# Tuning the density of TiPt3Si4 (Pm) by biaxial strain in the (001) plane

We seek the biaxial strain in the (001) plane at which TiPt3Si4 (Pm) has a density of 10.48 g/cm³, to within 0.01 g/cm³. The density is calculated with PBEsol using VASP 6.6.1. Consider only -2.25, -1.5, -0.75 and 0 %, since runs at any other setting are not possible here.

The run at 0 % returns 10.29 g/cm³. The current result is too low. It is known that stretching a crystal usually lowers its density. The search therefore moves to -1.5 %, which gives 10.44 g/cm³.

From the last two runs, a linear estimate gives -1.90 %. The run at the nearest setting, -2.25 %, yields 10.51 g/cm³. The target 10.48 g/cm³ is bracketed by the adjacent settings -2.25 % and -1.5 %, but no setting gives a result within the tolerance. Of the two, -2.25 % is closer, at 10.51 g/cm³. A linear estimate places the target at about -1.93 %.